## Volume per atom and the pressure of Cr (diamond)

The volume per atom is sought at which the pressure of Cr (diamond) comes to 9 GPa, to within 1 GPa. Runs use RPBE with VASP 6.6.1. The entries for this crystal cover 15.063, 15.747, 18.486 and 19.171 Å³ and no other settings.

At 15.063 Å³, the starting point, the result is 16 GPa. The last result is too high. As a smaller volume means a higher pressure, the next candidate is 18.486 Å³, whose run gives −6 GPa. By linear estimate from the last two runs, the target lies near 16.15 Å³. The run at 15.747 Å³, the closest setting available, gives 9 GPa. The result meets the target of 9 GPa within the tolerance. The search is complete.